Finding the biaxial strain in the (001) plane at which NbSbO4 (Pna2_1) reaches a target density

Question: at which biaxial strain in the (001) plane does the density of NbSbO4 (Pna2_1) reach 5.599 g/cm³, within 0.009 g/cm³? Calculations with r2SCAN in the unnamed plane-wave code answer it. Runs are possible only at -1, -0.5, 0, +0.5 and +1 %.

The first run, at 0 %, gives 5.657 g/cm³.

The current result is too high. It is known that stretching a crystal usually lowers its density. This points to +0.5 %, which gives 5.615 g/cm³.

The last step went the right way but not far enough, so the next run goes on to +1 %. It gives 5.571 g/cm³.

+0.5 % and +1 % sit next to each other in the list of settings. Their results enclose 5.599 g/cm³, but each misses it by more than the tolerance. The search stops here with +0.5 % as the closest, at 5.615 g/cm³. A straight line between the two points crosses the target near +0.68 %.